## Searching crystals that contain vanadium for a given formation energy

A formation energy of -0.43 eV/atom, to within 0.10 eV/atom, is wanted from among 10 crystals that contain vanadium. The formation energy is worked out in VASP 6.6.1 with r2SCAN, one crystal at a time.

Each candidate has a known mean nearest-neighbour distance from earlier calculations. They are as follows.

```
candidate             mean nearest-neighbour distance (Å)
VMn3Al2B4 (Cm)                                      1.999
Nb4VC2N3 (P-6m2)                                    2.207
HfTi2VO8 (P-4m2)                                    1.953
V2In (I4/mmm)                                       2.629
Ba2LaVCu2O8 (P4/mmm)                                2.088
VAlO4 (Cmmm)                                        1.864
Ti4V3N7 (C2/m)                                      2.056
VPbS2 (P6_3/mmc)                                    2.504
NbV2CN2 (Pm)                                        1.966
V10Si3Ge3 (P-62m)                                   2.440
```

Among crystals that contain vanadium, a larger mean nearest-neighbour distance has mostly gone with a higher formation energy in earlier results. The search uses this as a guide, within crystals that contain vanadium.

Starting with NbV2CN2, the result is -0.90 eV/atom.

Since the value is too low, Ti4V3N7 is chosen for its larger mean nearest-neighbour distance of 2.056 Å. Its result is -1.65 eV/atom.

The result for Ti4V3N7 moved away from the target, against the rule of thumb. So mean nearest-neighbour distance is not all that counts. The search continues. Since the value is too low, Nb4VC2N3 is chosen for its larger mean nearest-neighbour distance of 2.207 Å. Its result is -0.83 eV/atom.

That is too low, so next comes a crystal with a larger mean nearest-neighbour distance: V10Si3Ge3, at 2.440 Å. It gives -0.46 eV/atom.

This is the crystal in question, and the search ends.